Selection among crystals of space group R3m that contain phosphorus by band gap

The task is to find which of 8 crystals of space group R3m that contain phosphorus has a band gap of 0.659 eV, within 0.050 eV. The band gap is calculated for one candidate at a time with LDA (VWN) in FLEUR MaX-R8.1. Before these calculations, all structures were relaxed with PBEsol.

For each candidate, the mean atomic mass is known in advance. The values are as follows.

| candidate | mean atomic mass (u) |
|---|---|
| In2AsP | 84 |
| Cd2PCl | 73 |
| Ga2AsP | 61 |
| AlGaAsP | 51 |
| GaTlAsP | 95 |
| Al2AsP | 40 |
| K4HgAsP | 66 |
| GaAlP2 | 40 |

The selection relies on a trend seen in earlier results for crystals of space group R3m that contain phosphorus: a higher mean atomic mass mostly accompanies a smaller band gap.

1. The search begins with AlGaAsP, which gives 1.139 eV.
2. This is above the target, so a crystal with a higher mean atomic mass is taken next: Cd2PCl, with a mean atomic mass of 73 u. It gives 0.000 eV.
3. The last two results, taken on a straight line, reach the target at a mean atomic mass of approximately 60 u. The candidate closest to this value is Ga2AsP (61 u), for which the result is 0.824 eV.
4. Joining the two latest results by a straight line gives a mean atomic mass of roughly 63 u for the target. Among those left, K4HgAsP, with 66 u, lies nearest. Its result is 0.741 eV.

With a target of 0.659 eV, the search yields no match after four runs. The results and the guiding rule indicate a mean atomic mass between 66 u and 73 u for the wanted crystal, but the untried candidates all lie outside this interval. The result nearest to it was that of K4HgAsP, 0.741 eV.